Tuning the volume per atom of BP (zinc blende) by biaxial strain in the plane normal to [111]

Goal: find the biaxial strain in the plane normal to [111] at which the volume per atom of BP (zinc blende) equals 11.87 Å³ to within 0.06 Å³. Method: r2SCAN calculations in the unnamed code. Runs can be done at -1.76, 0, +1.02 and +4.1 %, and at no other setting.

Starting at 0 %, the calculation gives 11.67 Å³. At this point the result is too low. It is known that stretching a crystal usually gives it more volume. Applying this, the next setting is +1.02 %, and the run gives 11.89 Å³.

The result meets the target of 11.87 Å³ within the tolerance. The search stops here. Exactly 11.87 Å³ would lie at about +0.93 %, by interpolation between the runs.